**Progress report: strain along [11-20] under uniaxial stress and the band gap of MgTe (wurtzite)**

My target is a band gap of 3.672 eV for MgTe (wurtzite), with a tolerance of 0.005 eV. I vary the strain along [11-20] under uniaxial stress and calculate each setting with DD-PBE0 in the unnamed code. The crystal structures used here had already been relaxed with r2SCAN before I ran these calculations. Runs are possible only at -3, -2, -1 and 0 %, so the answer has to come from these settings.

At 0 % I get 3.682 eV.

Since the first value, taken at one end of the available settings, was too high, the remaining candidates all lie on a single side. Next comes -1 %, and it gives 3.657 eV. I end this search without a setting that fits. The results for the neighbouring settings -1 % and 0 % lie on either side of 3.672 eV, yet both fall outside the tolerance. I report 0 % as the closest, with 3.682 eV, and note that a straight line between the two results would reach the target at about -0.4 %.